Tuning the volume per atom of AlGa4Sb5 (R3m) by biaxial strain in the (11-20) plane

We determine the biaxial strain in the (11-20) plane for which the volume per atom of AlGa4Sb5 (R3m) equals 27.32 Å³ within 0.06 Å³, and we do so by running LDA calculations in CP2K 2026.2. We can only run the calculations at -1.6, -0.8, 0, +0.8 and +1.6 %.

The first run, at 0 %, gives 27.91 Å³. So far the result is too high. We know that stretching a crystal usually gives it more volume. This points to -0.8 %, which yields 27.60 Å³. A linear estimate from the last two points puts the target at about -1.52 %. The closest setting available is -1.6 %, and it yields 27.30 Å³. This lies within the tolerance of the target, so the search ends after three runs.

The following table summarises each run of this search in the order it takes place.

| strain (%) | volume per atom (Å³) |
|---|---|
| 0 | 27.91 |
| -0.8 | 27.60 |
| -1.6 | 27.30 |